Volume per atom of ZrNCl (R-3m) as a function of biaxial strain in the (0001) plane

This record follows a search for the biaxial strain in the (0001) plane that brings the volume per atom of ZrNCl (R-3m) to 15.7 Å³, within 0.1 Å³. All runs used LDA in Quantum ESPRESSO. Keep in mind that runs exist for -4.5, -3, -1.5 and 0 % only.

We start at 0 %, which gives 16.5 Å³. We know that stretching a crystal usually gives it more volume. With the value too high, the next run uses −1.5 % and gives 16.2 Å³. From a linear estimate based on the last two runs, the target should lie at about −4.0 %. Running at −4.5 %, the closest available setting, gives 15.7 Å³. With this result the target of 15.7 Å³ is met, and the search ends.

For reference, all of these runs are collected in the following table, in the order they were carried out.

| strain (%) | volume per atom (Å³) |
|---|---|
| 0 | 16.5 |
| −1.5 | 16.2 |
| −4.5 | 15.7 |